The search looks for the biaxial strain in its plane that brings the minimum direct gap of Ge2Sn2Te3Se (single layer) to 0.33 eV within 0.01 eV, using r2SCAN+rVV10 calculations in VASP. All calculations use structures relaxed earlier with rev-vdW-DF2. Each run must use one of the following settings: -0.8, 0, +0.8 and +1.6 %.

Run 1 at 0 %: 0.35 eV. The result lies above the target, and a single run gives no direction. The run at -0.8 % gives 0.30 eV. The search ends without a match: the results for -0.8 % and 0 %, adjacent settings, lie on either side of 0.33 eV, yet both miss the tolerance. 0 % comes closest, giving 0.35 eV. Interpolating linearly between them gives about -0.32 %.